Which of 9 crystals of space group Fd-3m that contain oxygen had a minimum direct gap of 1.083 eV, within 0.100 eV? To find out, we calculated the minimum direct gap of one candidate at a time, using PBE in CP2K 2026.2. Before starting, we collected the formation energy of every candidate from earlier calculations, as shown in the following table.

```
candidate,formation energy (eV/atom)
Lu2Pb2O7,-1.97
Lu2Ti2O7,-3.28
Y2Zr2O7,-3.48
Nb2Pb2O7,-2.10
Lu2Hf2O7,-3.55
V2Pb2O7,-1.78
La2Zr2O7,-3.48
La2Si2O7,-2.76
Lu2Zr2O7,-3.41
```

We used a trend seen in earlier results for crystals of space group Fd-3m that contain oxygen: those with a higher formation energy mostly had a smaller minimum direct gap. This guided which candidate we picked.

Our first calculation was for Lu2Hf2O7, which gave 3.088 eV.

We were above the target. Following the rule of thumb, we tried Nb2Pb2O7, whose formation energy of -2.10 eV/atom is higher. The result was 1.085 eV.

This was the crystal we had been looking for, so the search stopped here.